**A screen of films with (11-20) faces that contain platinum for a chosen work function**

Among 12 films with (11-20) faces that contain platinum, we look for a work function of 4.007 eV, give or take 0.060 eV. The candidates are calculated one after another using PBEsol in the unnamed code.

Earlier work has given us the mean nearest-neighbour distance for all candidates, shown in the following table.

| candidate | crystal structure | film | mean nearest-neighbour distance (Å) |
|---|---|---|---|
| YGaPt2(11-20) | P6_3/mmc | 10.8 Å | 2.647 |
| Co3Ni3Pd2Pt(11-20) | – | 8 Å, Pt at the surface | 2.404 |
| AgPtBi2(11-20) | P-3m1 | 8.9 Å | 2.760 |
| CoPt(11-20) | WC type | 6.7 Å | 2.464 |
| BaZnGaPt(11-20) | R3m | 8.8 Å | 2.684 |
| Ba2PdPtAs2(11-20) | – | 9 Å, Pt at the surface | 2.695 |
| PtBi(11-20) | NiAs type | 4.4 Å | 2.701 |
| Mg2PtSn(11-20) | P6_3/mmc | 11.5 Å | 2.679 |
| Ti2Pt2SiGe(11-20) | R3m | 6.2 Å | 2.467 |
| PtTeSe(11-20) | P3m1 | 5.9 Å | 2.510 |
| Co2Ni2Pt(11-20) | R3m | 5.1 Å | 2.366 |
| MnFeNiPt(11-20) | R3m | 5.3 Å | 2.434 |

Earlier results give us a hint for films with (11-20) faces that contain platinum. Those whose mean nearest-neighbour distance is larger mostly have a work function that is smaller, so we pick candidates with that in mind.

We start with Ba2PdPtAs2(11-20), whose work function comes out as 3.404 eV. With the result below the target, the next choice is YGaPt2(11-20), which has a smaller mean nearest-neighbour distance of 2.647 Å. Its result is 4.026 eV. That meets the target of 4.007 eV, and this crystal is the one we were after.